The question is which of 8 crystals of two elements has a maximum zone-centre phonon frequency without LO shift within 10.00 cm⁻¹ of 270.05 cm⁻¹. Calculations with PBE+D4 in VASP 6.6.1 are made for one candidate after another. Earlier calculations provide the bulk modulus of the candidates. The following table summarises them.

\begin{tabular}{lr}
\hline
candidate & bulk modulus (GPa) \\
\hline
CsBr (rock salt) & 12 \\
MgBr2 (CdI2 type) & 19 \\
MgI2 (CdI2 type) & 18 \\
InP (zinc blende) & 66 \\
GaAs (wurtzite) & 70 \\
MgCl2 (CdI2 type) & 21 \\
AlP (zinc blende) & 89 \\
HgTe (zinc blende) & 40 \\
\hline
\end{tabular}

For crystals of two elements, earlier results link bulk modulus and maximum zone-centre phonon frequency without LO shift. Those with a higher bulk modulus mostly have a higher maximum zone-centre phonon frequency without LO shift. This relation guides the choice.

1. The search starts with MgCl2, which gives 347.54 cm⁻¹.
2. Since the result lies above the target, a crystal with a lower bulk modulus is taken next: CsBr, at 12 GPa, which gives 70.93 cm⁻¹.
3. A straight line through the last two points indicates a bulk modulus of about 18 GPa, and MgI2, whose bulk modulus of 18 GPa is the nearest among the rest, returns 265.33 cm⁻¹.

This value is within the tolerance. The search thus ends after three runs with this crystal.